In this example we search among 12 crystals of space group P-4m2 that contain oxygen. The goal is a band gap of 1.697 eV, within 0.100 eV. We run r2SCAN calculations in GPAW, one candidate after another.

For each candidate, the volume per atom has been calculated before. These values are collected below.

<table>
<tr><th>candidate</th><th>volume per atom (Å³)</th></tr>
<tr><td>LaNbO4</td><td>12.6</td></tr>
<tr><td>Zn3CdO4</td><td>12.8</td></tr>
<tr><td>NbAlO4</td><td>9.8</td></tr>
<tr><td>LuNbO4</td><td>11.2</td></tr>
<tr><td>ScTaO4</td><td>10.5</td></tr>
<tr><td>YTaO4</td><td>11.4</td></tr>
<tr><td>LaTaO4</td><td>12.6</td></tr>
<tr><td>HfSiO4</td><td>10.2</td></tr>
<tr><td>Mn3PtO</td><td>13.6</td></tr>
<tr><td>YNbO4</td><td>11.4</td></tr>
<tr><td>HfSnO4</td><td>11.3</td></tr>
<tr><td>BaSr3Ca2Mo2O12</td><td>14.2</td></tr>
</table>

For crystals of space group P-4m2 that contain oxygen, a larger volume per atom mostly goes with a smaller band gap. Earlier results show this. It helps us pick the next candidate.

We start with NbAlO4. The calculation gives 2.668 eV. The value lies above the target. The next candidate should have a larger volume per atom. LuNbO4 has 11.2 Å³, and it gives 1.805 eV. The result is above what we want. We turn to YTaO4, which has a larger volume per atom of 11.4 Å³. Its calculation gives 2.865 eV. With YTaO4, we got further from the target. The rule of thumb did not work here. Other things besides the volume per atom matter. The search goes on. With the result too high, the next pick was Zn3CdO4, whose volume per atom was larger at 12.8 Å³. It gave 0.635 eV. This result is too low. So we pick a crystal with a smaller volume per atom. We choose LaNbO4, whose volume per atom is 12.6 Å³. It gives 1.765 eV. So this crystal matches the target of 1.697 eV. We can stop the search now.